Tuning of the mean nearest-neighbour distance of TaVMoSi6 (P2) by pressure

At which pressure does the mean nearest-neighbour distance of TaVMoSi6 (P2) come to 2.496 Å, within 0.001 Å? This is answered by PBE calculations carried out in VASP. Results can be obtained at 0, 1.5, 3 and 6 GPa and at no intermediate or additional settings.

The calculation at 0 GPa yields 2.519 Å. It is known that pressure usually brings the atoms closer together. With the current value too high, 1.5 GPa was therefore chosen next, and 2.513 Å was obtained. Linear estimation from the last two runs gives about 5.7 GPa. The run is made at 6 GPa, the closest available, with the result 2.497 Å. This is within the tolerance, and the search ends.

The runs are summarised in the following table, in order of execution.

```
pressure (GPa)  mean nearest-neighbour distance (Å)
0                                             2.519
1.5                                           2.513
6                                             2.497
```